To find the pressure that gives HfCoSi (half-Heusler) a maximum zone-centre phonon frequency without LO shift of 298.73 cm⁻¹ within 2.00 cm⁻¹, I ran MACE-MPA-0 calculations in MACE. The available settings for runs are 0, 3, 6 and 12 GPa, and no others.

Starting at 0 GPa gives 286.11 cm⁻¹.

With the first run at the limit of the range giving a value that was too low, every remaining setting lies on one side of it. Next in line was 3 GPa, which gave 294.69 cm⁻¹.

The last step went the right way but not far enough, so the next run is at 6 GPa, further on. It gives 303.13 cm⁻¹.

The search ends without a setting inside the tolerance. 3 GPa and 6 GPa are neighbours, and 298.73 cm⁻¹ falls between their results, yet both miss it. 3 GPa comes closest with 294.69 cm⁻¹. Interpolating linearly between the two gives about 4.4 GPa for 298.73 cm⁻¹.